To find where the volume per atom of InCuAg2 (P3m1) equals 16.1 Å³ within 0.1 Å³, we vary the pressure and calculate each setting with WC in SIESTA. We compute this quantity only at 0, 4, 8, 12 and 16 GPa.

The search begins at 0 GPa, which yields 17.2 Å³.

Because pressure lowers the volume per atom and the present value is too high, we choose 8 GPa as the next setting. It gives 16.1 Å³.

This result lies within the tolerance, and the search ends.